### Searching among crystals of space group P-3m1 for a given effective hole mass

Calculations with r2SCAN, carried out in GPAW for one candidate after another, are used to find which of 9 crystals of space group P-3m1 has an effective hole mass of 0.416 mₑ within 0.050 mₑ.

Values of the minimum direct gap, known from earlier calculations, are available for all candidates and are gathered below.

```
candidate   minimum direct gap (eV)
CsKI2                           4.4
SnPb2Te2Se                      0.6
TiSiO4                          3.8
SrMg2N2                         2.4
LaAl2BiO6                       3.0
Y2O3                            5.2
RbAgCl2                         3.2
CsAu3S2                         2.6
CsAu3Se2                        2.5
```

Among crystals of space group P-3m1, a larger minimum direct gap has mostly gone together with a larger effective hole mass in earlier results, and the search makes use of this.

We begin with RbAgCl2, which gives 1.658 mₑ. Since the value exceeds the target, the search moves to SnPb2Te2Se, whose minimum direct gap of 0.6 eV is smaller. Its result is 0.099 mₑ. The result lies below the target. The next candidate therefore has a larger minimum direct gap, namely SrMg2N2 at 2.4 eV, and gives 0.555 mₑ. No further candidate remains whose minimum direct gap lies between 0.6 eV and 2.4 eV, the range in which the results so far and the rule of the search locate a crystal with 0.416 mₑ. The best approach to it was made by SrMg2N2, at 0.555 mₑ, and the search is concluded.